Finding the wanted elastic constant C33 among crystals of two elements

The task is to find, among 10 crystals of two elements, one whose elastic constant C33 is 163 GPa, within 20 GPa. I calculate candidates one by one with PET-MAD-S 1.6 in UPET. Earlier calculations give the volume per atom for each candidate, listed below.

```
candidate  structure  volume per atom (Å³)
CaAl2         P6/mmm                22.460
Li5As            R32                16.471
SrSn2         P6/mmm                32.678
Ta3Nb         P4/mmm                18.196
InPb2         I4/mmm                29.765
VAu3          P4/mmm                16.601
TaAs2         I4/mmm                16.671
SiC         wurtzite                10.371
CO2         P4_12_12                 7.457
TaN         wurtzite                12.854
```

Earlier results for crystals of two elements show that those with a larger volume per atom mostly have a lower elastic constant C33, and I use that to guide the choice.

I start with CO2, which gives 227 GPa. The value is too high. Next is SiC, with a larger volume per atom of 10.371 Å³, and it gives 504 GPa. SiC goes the wrong way, contrary to the rule of thumb. The volume per atom alone does not decide the result. Since the result lies above the target, I pick CaAl2, whose volume per atom is larger at 22.460 Å³. It gives 43 GPa. Going by a straight line through the last two results, the target lies near a volume per atom of 19.313 Å³. The closest remaining candidate is Ta3Nb, at 18.196 Å³, which gives 155 GPa. This lies within the tolerance, so the search ends with this crystal after four runs.